**Looking through crystals that contain indium for a target value of maximum zone-centre phonon frequency without LO shift**

Goal: among 14 crystals that contain indium, find one with a maximum zone-centre phonon frequency without LO shift of 515 cm⁻¹ (tolerance 20 cm⁻¹). Each candidate is calculated separately in the unnamed code at the PBE level.

The table below gives the mean nearest-neighbour distance of the candidates as found in earlier calculations.

| candidate | structure | mean nearest-neighbour distance (Å) |
|---|---|---|
| InAuO | Cmme | 2.156 |
| AlInSbAs | R3m | 2.644 |
| In5BN6 | Pmm2 | 1.976 |
| In4CuAg | I422 | 2.887 |
| AlInHgSe2O2 | C2 | 2.113 |
| YSc2In2N5 | R3m | 2.312 |
| Al2In2Sb3As | R3m | 2.674 |
| YGaIn2O6 | R3 | 2.084 |
| In2AsN | R3m | 2.321 |
| In5Sb4As | Imm2 | 2.798 |
| ScGaIn2N4 | Cm | 2.055 |
| AlIn2Sb2P | P3m1 | 2.649 |
| Sc3In2N5 | C2/m | 2.248 |
| GaInSe3 | R-3 | 2.619 |

Among crystals that contain indium, a larger mean nearest-neighbour distance mostly goes with a lower maximum zone-centre phonon frequency without LO shift, according to earlier results. The choice follows this.

First candidate: AlInSbAs, with a maximum zone-centre phonon frequency without LO shift of 294 cm⁻¹.

The result is below target. Next comes In2AsN, whose mean nearest-neighbour distance is smaller at 2.321 Å, and it gives 455 cm⁻¹.

The last two results, joined by a straight line, point to a mean nearest-neighbour distance of about 2.201 Å. Taking InAuO, at 2.156 Å, gives 519 cm⁻¹.

That matches. Search done after three runs.